## Selecting the share of Ta replaced by V for a given lattice parameter a in Ta2O5 (C2/c)

For Ta2O5 (C2/c), the share of Ta replaced by V is to be found at which the lattice parameter a equals 12.461 Å within 0.040 Å. To this end, a series of calculations is performed in UPET 0.3.1 with PET-OMat-S+D3(BJ). Runs were possible at 0, 25, 50, 75 and 100 % only, and the discussion below is confined to these settings.

As a starting point, the calculation at 0 % gives 12.895 Å. An extreme setting was chosen for the first run, and the result exceeds the target. Consequently the search is confined to one side of the range. The next run, at 25 %, returns 12.695 Å. Drawing a straight line through the two most recent results, the target would be met at approximately 54 %. The calculation is therefore made at 50 %, the nearest available setting, and gives 12.462 Å. The result agrees with the target of 12.461 Å to within the tolerance, so no further runs are required.

The entries below correspond to the runs just described and are given in the order of execution.

| share replaced (%) | a (Å) |
|---|---|
| 0 | 12.895 |
| 25 | 12.695 |
| 50 | 12.462 |